Finding the biaxial strain in the (001) plane at which InAlSb2 (P-4m2) reaches a target basal-plane lattice thermal conductivity at 300 K

Here the task is to find which biaxial strain in the (001) plane gives InAlSb2 (P-4m2) a basal-plane lattice thermal conductivity at 300 K of 12.5 W/(m K), within 0.1 W/(m K), and PBEsol calculations in VASP 6.6.1 do the work. Now, runs can be done at -2.25, -1.5, -0.75 and 0 %, but not at any other setting.

First we try 0 %. That gives 14.4 W/(m K). The first run lay at the limit of the available settings, and its value is too high. Of the settings left, −1.5 % is taken next. The result is 13.2 W/(m K). The linear estimate from the last two runs is about −2.37 %. We take −2.25 %, as close as we can get, which gives 12.5 W/(m K). That is close enough, and with three runs made the search is finished.